**Tuning the formation energy of Cu2HgSiS4 (I-42m) through the share of S replaced by Se**

The formation energy of Cu2HgSiS4 (I-42m) should come to -0.3590 eV/atom, within 0.0080 eV/atom. The question is which share of S replaced by Se achieves this, and PET-MAD-S 1.6 calculations in UPET settle it. Runs were possible at a fixed set of values, namely 0, 25, 50, 75 and 100 %.

At 0 %, the first calculation yields -0.5174 eV/atom. The first result, from an end of the range, was too low. All remaining settings lie on one side of it. The next choice is 25 %. That run returns -0.4729 eV/atom. The last two runs define a straight line. It hits the target at roughly 89 %. At 100 %, the nearest setting, the value is -0.3545 eV/atom. That is within the tolerance, so the search ends here.

All of the calculations described so far appear below. They are listed in the order they were run.

| share replaced (%) | formation energy (eV/atom) |
|---|---|
| 0 | -0.5174 |
| 25 | -0.4729 |
| 100 | -0.3545 |